## Finding the biaxial strain in the (001) plane that gives In2Si2O7 (C2/m) a target volume per atom

This section determines the biaxial strain in the (001) plane for which In2Si2O7 (C2/m) attains a volume per atom of 12.570 Å³, to within 0.010 Å³, using CHGNet 0.3.0 calculations in the chgnet package. The calculations are possible at the settings -1, 0, +1 and +2 % and at no others.

The initial run is made at 0 % and gives 12.376 Å³. So far the value is too low. Since stretching a crystal usually gives it more volume, the next setting should lie on the side that corrects this, and +2 % was chosen. It gave 12.575 Å³. The value now agrees with the target of 12.570 Å³ within the tolerance, and the search is complete after two runs. Between the runs, an interpolation places the exact value of 12.570 Å³ at about +1.95 %.